Using PBEsol in VASP, we searched for the pressure at which CaS (rock salt) has a lattice parameter a of 5.6066 Å, within 0.0040 Å. Only 0, 1, 2 and 3 GPa are available as settings for the runs.

We started at 0 GPa. This gives 5.6388 Å. It is known that pressure usually shortens the lattice parameters. The result so far was too high, so the next setting was 1 GPa. This gave 5.6093 Å. This lies within the tolerance, which ends the search after two runs.